Dependence of the volume per atom of Cd2Hg2Te3Se (R3m) on biaxial strain in the (0001) plane

Question: at which biaxial strain in the (0001) plane does the volume per atom of Cd2Hg2Te3Se (R3m) reach 35.31 Å³, within 0.05 Å³? The answer is obtained from PBE calculations in the unnamed code. Calculations are available only at -0.75, 0, +0.75 and +1.5 %.

The search begins at 0 % with a result of 34.95 Å³.

It is known that stretching a crystal usually gives it more volume. As the value so far is too low, the search continued with +0.75 %. The result was 35.28 Å³. The deviation from the target 35.31 Å³ is within the tolerance, so the search stops here.